**Search over biaxial strain in the (001) plane for a given strain normal to the plane of MgSiO3 (Pbcn)**

The question is at which biaxial strain in the (001) plane the strain normal to the plane of MgSiO3 (Pbcn) comes to 1.5 %, within 0.2 %. The runs use LDA in VASP. The available settings are -2.4, -1.2, +1.2 and +2.4 %. No other setting can be run.

Start at -1.2 %. The run gives 0.8 %. The value is too low. We know that a crystal that is stretched in a plane usually gets thinner across it. So we move to -2.4 %. The result is 1.6 %. This is close enough. The search stops.